# Share of Pt replaced by Pd as a means of setting the density of states near the Fermi level of SrPt5 (P6/mmm)

The aim is to find, by calculation with PBE in VASP 6.6.1, the share of Pt replaced by Pd for which the density of states near the Fermi level of SrPt5 (P6/mmm) equals 0.805 states/eV per atom within 0.009 states/eV per atom. Calculations are available at 0, 20, 60, 80 and 100 % and at no other settings.

At 0 %, the starting point, the result is 0.713 states/eV per atom.

Since the first run sat at a limit of the range and undershot, the remaining candidates all lie on one side. Of these, 60 % comes next, with a result of 0.800 states/eV per atom.

With this result inside the tolerance, the search stops here, having taken two runs.